**Searching crystals that contain hafnium for a target band gap**

The aim is a band gap of 4.090 eV (within 0.200 eV) among 15 crystals that contain hafnium. PBEsol calculations in SIESTA treat one candidate at a time. Crystal structures were relaxed beforehand with r2SCAN.

Each candidate's mean atomic mass, available beforehand, is tabulated below.

| candidate | structure | mean atomic mass (u) |
|---|---|---|
| Hf2SnO6 | Immm | 63.52 |
| ZrHfMo4N6 | P312 | 61.46 |
| Hf2Ni8AsP3 | Amm2 | 71.03 |
| Zr3Hf3O2 | P1 | 105.14 |
| Hf3GeO8 | Cmmm | 61.34 |
| ZrHf2TiSi4 | Pmm2 | 76.05 |
| HfSiO4 | R-3m | 45.10 |
| HfCo3 | R-3m | 88.82 |
| NaSrHfNbO6 | F-43m | 47.80 |
| ZrHfSiGeO8 | I-4 | 41.54 |
| HfPdSi | Pnma | 104.33 |
| ZrHf2TiO8 | I-42m | 52.01 |
| ZrHfO4 | Pmmm | 55.62 |
| ZrHf2CN2 | Imm2 | 81.37 |
| HfO2 | P2_1/c | 70.16 |

Guided by earlier results for crystals that contain hafnium, in which a higher mean atomic mass mostly accompanies a smaller band gap, the search picks candidates accordingly.

The calculation for Zr3Hf3O2 comes first and returns 0.000 eV. Next is ZrHfO4, whose mean atomic mass of 55.62 u is lower. Its result is 3.369 eV. A straight line through the last two results puts the target at a mean atomic mass of about 45.02 u. Closest among those left is HfSiO4 (45.10 u), which gives 1.648 eV. With HfSiO4, the rule of thumb based on mean atomic mass fails, and the result moves away from the target. The search continues. A lower mean atomic mass is needed, and ZrHfSiGeO8 (41.54 u) is calculated next, returning 4.178 eV. The result matches the target of 4.090 eV, so this crystal is the one sought.